# Search over biaxial strain in the (001) plane for a target mean nearest-neighbour distance in TaW3N4 (Amm2)

For TaW3N4 (Amm2), the goal is a mean nearest-neighbour distance of 2.1822 Å within 0.0010 Å, and the biaxial strain in the (001) plane that gives it is sought through PET-OMAD-S calculations in UPET. The available settings were limited to -1, 0, +1 and +2 %.

Starting at 0 %, the calculation gives 2.1780 Å. It is known that stretching a crystal usually moves its atoms apart. With the current value too low, this points to +1 %, and the result there is 2.1852 Å. Since the target of 2.1822 Å falls between the results for 0 % and +1 %, and no setting lies between these two, no run can meet the tolerance. Setting +1 % gives the closest value, 2.1852 Å. Interpolating linearly, the target would be reached at about +0.6 %.